We want the biaxial strain in the (001) plane at which KMgF3 (cubic perovskite) has a band gap of 7.053 eV, with a tolerance of 0.020 eV. Each run is a PBEsol calculation in FLEUR. For this question, the set of allowed settings is fixed: -1.6, -0.8, 0, +0.8 and +1.6 %.

We start at 0 %. The result is 7.137 eV. The value is above the target. With only one run we cannot tell which way to move, so we try -1.6 %. The result is 7.288 eV. The linear estimate from the last two runs is about +0.89 %. At +0.8 %, the nearest available setting, the result is 7.050 eV. This is within the tolerance, so the search ends.